Finding the thickness of a film with (001) faces for a set mean nearest-neighbour distance in Au2Pd (Cmcm)

The task is to find the thickness of a film with (001) faces that brings the mean nearest-neighbour distance of Au2Pd (Cmcm) to 2.7182 Å, within 0.0030 Å. Each run uses EAM in LAMMPS 22 Jul 2025. Only the settings 4.1, 6.2, 8.2 and 10.3 Å are available for this search.

Starting at 10.3 Å, the calculation gives 2.7712 Å. The first result, from a setting at the end of the range, lies above the target. The remaining settings all lie on one side, and the search picks 8.2 Å from them. This run returns 2.7583 Å. Continuing the same way, the search tries 6.2 Å, which yields 2.7548 Å. The value moved toward the target without reaching it. A run further on, at 4.1 Å, gives 2.7167 Å. The value falls within the tolerance of the target, which ends the search.

The table below lists every run described above, in the order of execution.

| thickness (Å) | mean nearest-neighbour distance (Å) |
|---|---|
| 10.3 | 2.7712 |
| 8.2 | 2.7583 |
| 6.2 | 2.7548 |
| 4.1 | 2.7167 |